Adjustment of the volume per atom of NaAlSi (P4/nmm) by variation of the biaxial strain in the (001) plane

Sought is the biaxial strain in the (001) plane at which NaAlSi (P4/nmm) has a volume per atom of 20.389 Å³ (within 0.030 Å³). Calculations with LDA in Quantum ESPRESSO 7.5 are used for this. Only the settings 0, +0.75, +1.5 and +2.25 % can be used for the runs.

A starting run at 0 % yields 19.792 Å³. It is known that stretching a crystal usually gives it more volume. With the current value too low, the search was therefore moved to +1.5 %, which gave 20.206 Å³. The last two runs are joined by a straight line, which meets the target at about +2.16 %. The nearest setting, +2.25 %, gives 20.401 Å³. The result lies close enough to the target, and no further runs are needed. In total, three runs were made.